Tuning the lattice parameter c of GaIn2SeS3 (P3m1) by pressure

At which pressure does the lattice parameter c of GaIn2SeS3 (P3m1) reach 12.39 Å, within 0.02 Å? We answer this with PBE+D3(BJ) calculations in GPAW. We can only run the calculations at 0, 1.5, 3, 4.5 and 6 GPa.

First setting: 1.5 GPa. Result: 12.56 Å. The value so far is too high. Since pressure usually shortens the lattice parameters, we move to 3 GPa, which gives 12.46 Å.

From the last two runs, a linear estimate points to 4.1 GPa. Rounding to the nearest available setting, we run at 4.5 GPa and obtain 12.39 Å. That result is close enough to the target of 12.39 Å, and we stop after three runs.